**Which biaxial strain in the (0001) plane gives SiGe5N8 (R-3m) the band gap we want**

For SiGe5N8 (R-3m), I look for the biaxial strain in the (0001) plane at which the band gap comes to 2.85 eV, within 0.03 eV, using HSE06@PBE in GPAW. The structures come from an earlier relaxation with PBEsol, not with the method used here. Keep in mind that the setup allows 0, +1, +2 and +3 % and nothing else.

Starting at 0 %, I get a value of 3.40 eV.
The first run was made at an extreme of the available settings, and the value obtained was too high. Only the settings on one side therefore remain, and +2 % is taken next. It gives 3.15 eV.
The last step goes the right way but not far enough, so I move on to +3 %. It gives 2.84 eV.
It falls within the tolerance, which ends the search after three runs.
Interpolating between the runs, exactly 2.85 eV would come at about +2.97 %.